# Exercise: setting the mean nearest-neighbour distance of MgPb (Pmma) by changing the strain along [010] under uniaxial stress

We want to know at which strain along [010] under uniaxial stress the mean nearest-neighbour distance of MgPb (Pmma) comes to 3.2460 Å, allowing 0.0006 Å either way. PET-OMat-S calculations in UPET will tell us. Keep in mind that runs exist for -1, 0, +1 and +2 % only.

Our first run is at 0 %. The result is 3.2498 Å.

We move to -1 %, since the value so far is too high and stretching a crystal usually moves its atoms apart. This run gives 3.2457 Å.

That is close enough to the target of 3.2460 Å, and we stop after two runs.

For exactly 3.2460 Å, interpolating between the runs gives a setting of about -0.93 %.